For GeSn (I-4m2), a Fermi velocity of 12.31 ×10⁵ m/s is targeted, with a tolerance of 0.02 ×10⁵ m/s. The biaxial strain in the (110) plane is varied, and each setting is calculated with PBE in VASP. The calculations are available only at the following settings: -1, -0.5, 0, +0.5 and +1 %.

At 0 %, the result is 12.15 ×10⁵ m/s.

The value falls short of the target. A second setting, −0.5 %, is tried to see how the result responds. It gives 12.24 ×10⁵ m/s.

A linear estimate from the last two results points to about −0.89 %. The run at −1 %, the closest available setting, gives 12.31 ×10⁵ m/s.

This value is within the tolerance. The search ends after three runs.